For HfTi2V2N5 (R-3m), the strain along [0001] under uniaxial stress giving a volume per atom of 9.416 Å³, within 0.005 Å³, was sought. The runs used PBEsol in VASP. Runs were available for -1.6, -0.8, 0, +0.8 and +1.6 %, and only for these.

The search began at −0.8 %, which gave 9.362 Å³. The result up to this point was too low, and stretching a crystal usually gives it more volume. The search accordingly moved to +0.8 %, where the value was 9.416 Å³. The result lay within the tolerance of the target, so no further runs were made.